Which of 11 crystals that contain ruthenium had a volume per atom of 11.27 Å³, to within 0.20 Å³, was determined by calculating one candidate at a time with PBEsol in Quantum ESPRESSO 7.5. For all candidates, the mean atomic mass had been known in advance:

```
candidate    structure  mean atomic mass (u)
Ni3RuSi3Ge          Pm                 54.25
ScRu         CsCl type                 73.01
Co3Au3Ru2         P4mm                121.23
Tl2Ru             Fddd                169.94
CoRu              Cmmm                 80.00
RuGeO4            Cmmm                 39.62
Sc5RuN6          P-3m1                 34.16
Pt2Ru2Si3Ge         Pm                 93.65
La2AlRuO6          R-3                 50.19
HfTiRu2N2           Pm                 76.09
La3Al2RuO9      P4/mmm                 47.72
```

Earlier results for crystals that contain ruthenium had shown that those with a higher mean atomic mass mostly had a larger volume per atom. This guided the choice of candidates.

1. The first candidate was Tl2Ru, with a volume per atom of 20.25 Å³.
2. The value lay above the target. RuGeO4, with a lower mean atomic mass of 39.62 u, was calculated next and gave 10.01 Å³.
3. The linear estimate from the last two results pointed to a mean atomic mass of about 55.66 u, and Ni3RuSi3Ge, whose mean atomic mass was 54.25 u, came closest of the remaining crystals. It gave 12.54 Å³.
4. A straight line through the last two results put the target at a mean atomic mass of about 46.91 u. Of the remaining candidates, La3Al2RuO9 (47.72 u) came nearest and gave 11.23 Å³.

With this result, the crystal that had been sought was found after four runs.